The aim is to find the strain along [010] under uniaxial stress at which the transverse strain of Si3GeO8 (C2) reaches −0.217 %, within 0.020 %. This is determined by a series of SevenNet-l3i5+D3(BJ) calculations in SevenNet. Calculations are available only at the following settings: -2.4, -1.2, +1.2 and +2.4 %.

Starting at −1.2 %, one obtains 0.134 %.

The result up to this point is too high. Given that a crystal that is stretched in one direction usually shrinks across it, the setting +1.2 % is examined next. It gives −0.116 %.

A linear estimate from the last two runs places the target near +2.2 %. The closest setting available is +2.4 %, which yields −0.208 %.

This is within the tolerance around the target, and no further runs are needed. The search required three runs in total.